Searching crystals that contain mercury for a target minimum direct gap

Which of 8 crystals that contain mercury had a minimum direct gap of 1.8 eV, within 0.1 eV? To find out, we calculated the minimum direct gap of one candidate at a time, using B3LYP in VASP. As a first step, done beforehand, the crystal structures had been relaxed with LDA.

For every candidate, the mean atomic mass was known in advance. It is given in the table below.

| candidate | structure | mean atomic mass (u) |
|---|---|---|
| ZnHgSe2 | R3m | 106.0 |
| Mg2CdHg2Se5 | I-4m2 | 95.7 |
| Cd2Hg2Te2SeS | Pmm2 | 124.0 |
| Mg2CdHg2S5 | I-4m2 | 72.2 |
| Mg2CdHg2Te5 | I-4m2 | 120.0 |
| Mg3Cd4HgSe8 | Pm | 84.7 |
| HgCdSe2 | P-4m2 | 117.7 |
| ZnHgS2 | R3m | 82.5 |

We used a trend seen in earlier results for crystals that contain mercury: those with a higher mean atomic mass mostly had a smaller minimum direct gap. This guided which candidate we picked.

We began with Mg2CdHg2Te5 and obtained a minimum direct gap of 1.6 eV.

This was too low, so next we chose a crystal with a lower mean atomic mass: HgCdSe2, whose mean atomic mass is 117.7 u. It gave 1.0 eV.

Here the rule of thumb failed: the result for HgCdSe2 was further from the target than before. Other things besides the mean atomic mass played a part, so we went on. Since the value was too low, the next candidate needed a lower mean atomic mass. We took ZnHgS2 (82.5 u), which gave 1.9 eV.

Since this matched the target of 1.8 eV closely enough, we had found the crystal we wanted.